**Looking through films that contain tellurium for the ionisation energy we are after**

Among 12 films that contain tellurium, which one has an ionisation energy close to 5.117 eV? We accept anything within 0.040 eV. Each run is a PBE calculation in VASP.

From earlier calculations, we already know the mean nearest-neighbour distance of each candidate. Here they are.

| candidate | crystal structure | film | mean nearest-neighbour distance (Å) |
|---|---|---|---|
| Ag2Te(010) | P2_1/c | 6.8 Å | 2.759 |
| SnPbTeSe(11-20) | R3m | 4.5 Å | 2.850 |
| Sb4Te3Se3(110) | C2/m | 7.0 Å | 2.709 |
| HgTe(10-10) | P3_121 | 5.5 Å | 2.895 |
| Zn2Cd3TeSe4(010) | Cm | 8.6 Å | 2.544 |
| Sc2GeTe3Se(100) | Imm2 | 8.7 Å | 2.708 |
| Mg3Te2Se(10-10) | – | 12 Å, Se at the surface | 2.662 |
| CdHg4Te5(100) | I-4m2 | 9.4 Å | 2.814 |
| MgZn3Te2S2(11-20) | P3m1 | 6.3 Å | 2.439 |
| HgZnTe2(11-20) | R3m | 9.1 Å | 2.688 |
| As2Te2S(010) | C2/m | 3.9 Å | 2.495 |
| ZnHg2Te2Se(100) | I-4m2 | 6.7 Å | 2.674 |

Earlier results for films that contain tellurium show a trend. Those with a larger mean nearest-neighbour distance mostly have a lower ionisation energy. We use this to guide the choice.

We calculate HgTe(10-10) first and get 4.331 eV. The value is below the target. Next comes a crystal with a smaller mean nearest-neighbour distance: Mg3Te2Se(10-10), at 2.662 Å. Its result is 5.825 eV. Fit a line through the two latest results. It suggests a mean nearest-neighbour distance of roughly 2.772 Å. Among the rest, Ag2Te(010) is closest with 2.759 Å. That gives 4.824 eV. Draw a straight line through the last two results. It puts the target at a mean nearest-neighbour distance of about 2.731 Å. Of the crystals left, Sb4Te3Se3(110) comes nearest, at 2.709 Å. It gives 5.002 eV. A linear estimate from the last two points says the mean nearest-neighbour distance should be about 2.677 Å. The closest remaining candidate is ZnHg2Te2Se(100), with 2.674 Å. Its result is 5.084 eV. That result falls inside the tolerance. The search ends here with this crystal, after five runs.